We have 11 crystals that contain hafnium and want the one whose formation energy is -0.6918 eV/atom, within 0.1000 eV/atom. Each candidate gets its own PBE calculation in CP2K, one after another.

Each candidate's mean nearest-neighbour distance is already known from earlier calculations, and the table below lists them:

```
candidate   structure  mean nearest-neighbour distance (Å)
ZrHfSi2O8         I-4                               1.7455
HfGeO4        P-42_1m                               1.9611
HfGe2SnO8        P2/m                               1.9621
SrZrHfPbO6        I-4                               2.2035
SrCaHf2O6        Amm2                               2.1571
HfSnO4          P-4m2                               2.0509
HfSnO4           R-3m                               2.1937
Zr2HfN3         P-3m1                               2.2621
HfTaCo4Ge4       Cmmm                               2.4208
HfW5N6          P-6m2                               2.1659
HfAlCu2          P4mm                               2.6189
```

So, going by earlier results for crystals that contain hafnium, a larger mean nearest-neighbour distance mostly means a higher formation energy, and that is how the candidate is chosen.

The first candidate is HfGeO4, with a formation energy of -2.4728 eV/atom. Since that is too low, Zr2HfN3, with a larger mean nearest-neighbour distance of 2.2621 Å, is next. Result: -1.8661 eV/atom. We're below the target, so we pick HfTaCo4Ge4, whose mean nearest-neighbour distance of 2.4208 Å is larger. That gives -0.1563 eV/atom. Let me sum up where we are. The rule behind the search, together with the results in hand, narrows the mean nearest-neighbour distance of the crystal we need to the range from 2.2621 Å to 2.4208 Å. None of the remaining untried candidates sits inside it, so the search stops here. The closest value we saw was -0.1563 eV/atom, and it belongs to HfTaCo4Ge4.